Which strain along [1-100] under uniaxial stress gives the wanted transverse strain for ScGaIn2O6 (R3)

The transverse strain of ScGaIn2O6 (R3) should come to 0.7 %, within 0.1 %. I search over the strain along [1-100] under uniaxial stress, with SevenNet-l3i5+D3(BJ) in SevenNet. My choice is limited to -2, -1, +1 and +2 %.

I begin with +1 % and get −0.3 %.

The value so far is too low. Since a crystal that is stretched in one direction usually shrinks across it, I moved to −1 %, which gave 0.4 %.

A linear estimate gives about −1.9 %. I take −2 %, the nearest setting, and get 0.7 %.

This is close enough to 0.7 %. The search ends after three runs.

I collect all runs in the table below, earliest first.

```
strain (%)  transverse strain (%)
1                            −0.3
−1                            0.4
−2                            0.7
```